Task: find the strain along [001] under uniaxial stress that gave AlGa4InN6 (Cmmm) a transverse strain of 0.29 %, to within 0.05 %. The calculations were done with PBEsol in the unnamed code. The available settings were -1.6, -0.8, +0.8 and +1.6 %, and no calculations were made between or beyond them.

We began at +1.6 % and obtained -0.48 %.

The result so far was too low. Since a crystal that is stretched in one direction usually shrinks across it, the next run used -0.8 %, which gave 0.26 %. This was within the tolerance of the target, and the search ended after two runs.